### Hf3Te2Se2S2 (C2): adjusting the share of Hf replaced by Zr to obtain a set density

For Hf3Te2Se2S2 (C2), the share of Hf replaced by Zr was varied to bring the density to 6.328 g/cm³, within 0.090 g/cm³. Each run was an r2SCAN+D3(BJ) calculation in the unnamed plane-wave code. The only settings at which runs could be carried out were 0, 33.3, 66.7 and 100 %.

A first run was made at 66.7 %. It gave 5.703 g/cm³. The value was below the target. Since one run could not show the direction, a second run was made at 0 %, which gave 6.933 g/cm³. A linear estimate based on the last two runs gave about 33 %. The run at the nearest available setting, 33.3 %, gave 6.320 g/cm³. Since this lay within the tolerance, no further runs were needed, and three runs had been made in total.